This section describes a search over 12 crystals of space group I-4m2. The target is a Young's modulus of 87.46 GPa, with a tolerance of 3.00 GPa, and each Young's modulus is computed with PET-OMAD-S in UPET, one candidate at a time.

Earlier calculations provide the mean nearest-neighbour distance of every candidate, as summarized in the following table.

| candidate | mean nearest-neighbour distance (Å) |
|---|---|
| AlIn6As7 | 2.6019 |
| AlGa2AsP2 | 2.3807 |
| Hg5Se2S3 | 2.5788 |
| Si9Ge | 2.3575 |
| Si5Ge | 2.3606 |
| ZnBeTeSe | 2.3609 |
| SiGe9 | 2.4391 |
| In5Sb2P3 | 2.6190 |
| Ga5SbAs4 | 2.4790 |
| BaMgGa3 | 2.8135 |
| Sc2AlGa2N5 | 1.9754 |
| In5BiSb4 | 2.8311 |

In crystals of space group I-4m2, as earlier results show, the Young's modulus mostly decreases as the mean nearest-neighbour distance becomes larger. This served as our guide in the search.

The first candidate is Si5Ge, and its Young's modulus comes out as 122.51 GPa.

The result is above the target. We therefore pick Hg5Se2S3, whose mean nearest-neighbour distance is larger at 2.5788 Å, and obtain 37.60 GPa.

The next candidate is chosen with a straight line through the last two results, which meets the target at a mean nearest-neighbour distance of about 2.4507 Å. This is closest to SiGe9 (2.4391 Å), which gives 102.56 GPa.

A straight-line estimate through the latest two results gives a mean nearest-neighbour distance of about 2.4716 Å. Of the candidates not yet calculated, Ga5SbAs4 lies nearest, at 2.4790 Å, and yields 88.21 GPa.

This is the crystal we were looking for, so the search ends here.